I search for the uniaxial strain along z that brings the volume per atom of BP (zinc blende) to 11.27 Å³ ± 0.02 Å³, calculating with LDA in the unnamed plane-wave code. I can run calculations only at the following settings: -3, -2.5, -2, -1.5, -1, -0.5, 0, +1.5, +2 and +3 %.

I start at 0 % and obtain 11.32 Å³. The value so far is too high. Since stretching a crystal usually gives it more volume, I moved to -1 %, which gives 11.21 Å³.

The linear estimate from the last two runs is about -0.45 %. I run the closest setting, -0.5 %, and get 11.26 Å³. The value is close enough to 11.27 Å³, so I end the search after three runs.